**Finding a suitable Fermi velocity among crystals of two elements**

The task is to find, among 16 crystals of two elements, a crystal whose Fermi velocity is 8.34 ×10⁵ m/s, to within 0.30 ×10⁵ m/s. Each candidate is calculated in turn with PBE in ABINIT 10.8.3. The table below lists the volume per atom of each candidate, taken from earlier calculations.

| candidate | volume per atom (Å³) |
|---|---|
| WP (WC type) | 14.66 |
| VN (zinc blende) | 11.05 |
| TaAl (CsCl type) | 16.75 |
| PtSi (zinc blende) | 20.07 |
| WMo (R-3m) | 16.41 |
| GaRu (CsCl type) | 13.89 |
| Pt2Si (I4/mmm) | 15.79 |
| NbP (WC type) | 16.05 |
| VN (WC type) | 8.61 |
| InP (rock salt) | 21.27 |
| PtBi (NiAs type) | 23.72 |
| SiSn (CsCl type) | 21.63 |
| YCd3 (Fm-3m) | 23.30 |
| TaRu (CsCl type) | 15.99 |
| LuH2 (fluorite) | 10.52 |
| TiNb (CsCl type) | 17.46 |

Earlier results for crystals of two elements show that those with a larger volume per atom mostly have a higher Fermi velocity, and this guides the choice of candidates.

First we calculate LuH2 and obtain 7.14 ×10⁵ m/s.

As the value falls short of the target, a crystal with a larger volume per atom is chosen next. This is VN (zinc blende), at 11.05 Å³, and the result is 2.34 ×10⁵ m/s.

The rule of thumb does not hold for VN (zinc blende), whose result lies further from the target. Clearly more than the volume per atom counts here, and we continue. As the value falls short of the target, a crystal with a larger volume per atom is chosen next. This is InP, at 21.27 Å³, and the result is 7.09 ×10⁵ m/s.

That is too low, so the next candidate should have a larger volume per atom: YCd3, at 23.30 Å³. It gives 8.18 ×10⁵ m/s.

That is close enough to 8.34 ×10⁵ m/s, and the search ends with this crystal.